For CaCO3 (Pnma), we need the share of Ca replaced by Cd at which its band gap comes to 2.928 eV within 0.100 eV. We find it with PBE runs in VASP. The available settings are 0, 25, 50, 75 and 100 %, and runs are limited to these.

First, at 50 %: 3.605 eV. This lies above the target. A second run at 25 % sets the direction and gives 3.914 eV. The result moved away from the target. Going the other way, 75 % gives 2.887 eV. That is close enough to the target of 2.928 eV, and the search stops here. For exactly 2.928 eV, interpolation between runs suggests about 73.6 %.